**Finding the thickness of a film with (010) faces at which FeCoNi (Imm2) reaches a target net spin moment per atom**

The net spin moment per atom of FeCoNi (Imm2) depends on the thickness of a film with (010) faces. Using LDA in VASP 6.6.1, we search for the setting that brings it to 1.55 μB, within 0.01 μB. Runs are available at 3.5, 5.2, 7 and 8.7 Å and at no other settings.

At 5.2 Å, the calculation yields 1.64 μB.

Too high so far. To find out which way the value moves, we try 7 Å and obtain 1.55 μB.

The result falls within the tolerance, and the search stops after two runs.